Looking for a crystal with a chosen band gap among crystals that contain selenium

My aim was to find a crystal among 11 crystals that contain selenium with a band gap of 1.0 eV, allowing a deviation of 0.1 eV. Each candidate was calculated separately with PBEsol in GPAW. For the geometry of each crystal I used structures relaxed earlier with PBE.

The candidates and their known mean atomic mass are given in the following table.

| candidate | mean atomic mass (u) |
|---|---|
| Sn2Te2SeS (C2/m) | 101 |
| ZrPbSeO2 (P4/mmm) | 82 |
| Pb5SeS4 (Immm) | 124 |
| SnPSe3 (P2_1/c) | 77 |
| Mg3SeS2 (P3m1) | 36 |
| CaSeO4 (I4_1/a) | 31 |
| BiSbTe2Se (Imm2) | 133 |
| Sn5SeS4 (Immm) | 80 |
| MgCdSeS (Pmm2) | 62 |
| Sc2GeTe2Se2 (Imm2) | 82 |
| Cd2SeS (R-3m) | 84 |

I chose the next candidate based on earlier results for crystals that contain selenium, where a higher mean atomic mass usually comes with a smaller band gap.

The first candidate I calculated was Pb5SeS4, and its band gap came out as 0.3 eV. Since the result was below the target, I moved to a lower mean atomic mass and tried Sn2Te2SeS (101 u), which gave 0.0 eV. The result for Sn2Te2SeS moved away from the target, against the rule of thumb, so the mean atomic mass is clearly not all that matters. I continued the search anyway. Since the result was below the target, I moved to a lower mean atomic mass and tried SnPSe3 (77 u), which gave 1.2 eV. Because the result was too high, I looked for a higher mean atomic mass and chose ZrPbSeO2 at 82 u. I got 0.9 eV. This crystal matches the target of 1.0 eV within the tolerance, which ended my search.